Finding the pressure at which Fe (I4/mmm) reaches a target lattice parameter a

Which pressure gives Fe (I4/mmm) a lattice parameter a of 2.4130 Å, allowing 0.0009 Å? The answer comes from calculations with PBE, run in VASP. Runs can only be done at 0, 1.5, 3 and 6 GPa. Nothing in between is available.

A first run at 0 GPa gives a value of 2.4188 Å. The value so far is too high. Since pressure usually shortens the lattice parameters, the next run moves to 3 GPa, which gives 2.4087 Å. From a linear estimate through the last two points, the target lies near 1.7 GPa. The closest available setting, 1.5 GPa, yields 2.4133 Å. This lies within the tolerance, and the search ends.